### Which of the crystals that contain indium has the wanted maximum zone-centre phonon frequency without LO shift

Among 11 crystals that contain indium, which one has a maximum zone-centre phonon frequency without LO shift of 144 cm⁻¹ (within 20 cm⁻¹)? We compute candidates singly with PET-MAD-S 1.6 in UPET 0.3.1.

Earlier calculations give the mean nearest-neighbour distance of each candidate, as the following table lists.

<table>
<tr><th>candidate</th><th>mean nearest-neighbour distance (Å)</th></tr>
<tr><td>In8CuAg3 (C222)</td><td>2.8589</td></tr>
<tr><td>ScAl2InN4 (R-3m)</td><td>2.1214</td></tr>
<tr><td>Ti4InSnC2 (P-6m2)</td><td>2.3460</td></tr>
<tr><td>InBSbP (P3m1)</td><td>2.1935</td></tr>
<tr><td>GaIn3Sb4 (Cm)</td><td>2.7444</td></tr>
<tr><td>Al5InAs6 (Pmm2)</td><td>2.4693</td></tr>
<tr><td>Al3In3Sb4P2 (P3m1)</td><td>2.5730</td></tr>
<tr><td>InAg2Sn (P3m1)</td><td>2.9805</td></tr>
<tr><td>Li2In2SeS3 (C2)</td><td>2.4622</td></tr>
<tr><td>Al2GaInSb4 (Pm)</td><td>2.6831</td></tr>
<tr><td>AlIn2P2N (P3m1)</td><td>2.3078</td></tr>
</table>

Among crystals that contain indium, a larger mean nearest-neighbour distance mostly goes with a lower maximum zone-centre phonon frequency without LO shift, according to earlier results. This guides our choice of candidates.

We start with InBSbP, which gives 662 cm⁻¹. Since the value is too high, we choose In8CuAg3, with a larger mean nearest-neighbour distance of 2.8589 Å, and obtain 182 cm⁻¹. A straight line through the last two results places the target at a mean nearest-neighbour distance of about 2.9116 Å. Among the remaining candidates, InAg2Sn comes nearest, with 2.9805 Å, and gives 152 cm⁻¹. With this the target 144 cm⁻¹ is reached, and this crystal is our answer. The search uses three runs.